This section searches for the biaxial strain in the (001) plane at which AlGaInP3 (Imm2) has a density of 3.816 g/cm³, within 0.008 g/cm³. The runs use PBE in VASP 6.6.1. Results are available for -2, -1, 0, +1 and +2 %, and nowhere in between.

The first run, at 0 %, gives 3.730 g/cm³. It is known that stretching a crystal usually lowers its density. With the current value too low, the next setting is -1 %, and it gives 3.770 g/cm³.

By a linear estimate from the last two runs, the target lies at about -2.1 %. Running at -2 %, the nearest available setting, gives 3.812 g/cm³. Since this lies within the tolerance of the target, no further runs are needed.